# Which biaxial strain in the (100) plane yields the wanted density in ZrNb7 (P2/m)

Which biaxial strain in the (100) plane gives ZrNb7 (P2/m) a density of 8.493 g/cm³? A deviation of up to 0.010 g/cm³ is accepted. The density is calculated with ADP in LAMMPS. The available settings are -2.25, -1.5, -0.75 and 0 %. No others can be computed.

The first setting tried is 0 %. It yields 8.430 g/cm³. So far the result is too low. We know that stretching a crystal usually lowers its density. That points to −1.5 %, which gives 8.565 g/cm³.

The linear estimate from the last two runs is about −0.70 %. We take −0.75 %, the nearest available, and obtain 8.496 g/cm³. This meets the target, 8.493 g/cm³, within the tolerance. The search took three runs.